The pressure at which ZnSe (zinc blende) reaches the wanted elastic constant C12

We looked for the pressure that brings the elastic constant C12 of ZnSe (zinc blende) to 56 GPa, with a tolerance of 1 GPa, using PET-OMAD-S in UPET. The runs were limited to 0, 1, 2 and 3 GPa, so no other settings were available to us.

At 3 GPa, the result is 64 GPa. The value from the first run, at the extreme setting, was too high. With only one direction left to go, we moved on to 2 GPa. This run gave 60 GPa. A linear estimate based on the last two runs gives about 1.0 GPa. We ran 1 GPa, as close to that as possible, and obtained 56 GPa. This meets the target of 56 GPa within the tolerance, which ends the search.

The table below lists all the runs described above, in the order in which they were made.

| pressure (GPa) | C12 (GPa) |
|---|---|
| 3 | 64 |
| 2 | 60 |
| 1 | 56 |